Calculations with PBE in the unnamed code are used to find the isotropic strain at which SiC (P6_3mc) attains a width of the top valence band of 2.39 eV, to within 0.01 eV. Runs can be carried out at 0, +0.75, +1.5, +2.25 and +3 %, and at no other setting.

At 0 %, the initial run gives 2.42 eV. The value from the first run, made at the end of the available range, is too high. The search accordingly moves to the settings that remain on one side, beginning with +0.75 %, which gives 2.39 eV. This value lies within the tolerance of the target, so the search stops here.